Calculations with BLYP in VASP, one candidate at a time, should find which of 10 crystals of two elements has a minimum direct gap of 6.806 eV within 0.200 eV. We use crystal structures that PBE relaxed beforehand. Each candidate comes with a known mean atomic mass, as listed below:

\begin{tabular}{lrr}
\hline
candidate & structure & mean atomic mass (u) \\
\hline
Si3N4 & I-43d & 20.0 \\
SiO2 & P3\_121 & 20.0 \\
ZnO & rock salt & 40.7 \\
CuCl & wurtzite & 49.5 \\
CO2 & P4\_12\_12 & 14.7 \\
Si3N4 & Fd-3m & 20.0 \\
CaSe & rock salt & 59.5 \\
Si3Ge & Imm2 & 39.2 \\
Si3N4 & P6\_3/m & 20.0 \\
Sn3N4 & P31c & 58.9 \\
\hline
\end{tabular}

Earlier results for crystals of two elements guide the search. In these crystals, the minimum direct gap is mostly smaller when the mean atomic mass is higher. For CuCl, the first candidate, the calculated minimum direct gap is 0.656 eV. Too low, so we pick a crystal with a lower mean atomic mass, namely CO2 at 14.7 u. It yields 6.822 eV. That matches the target of 6.806 eV, and the search stops after two runs.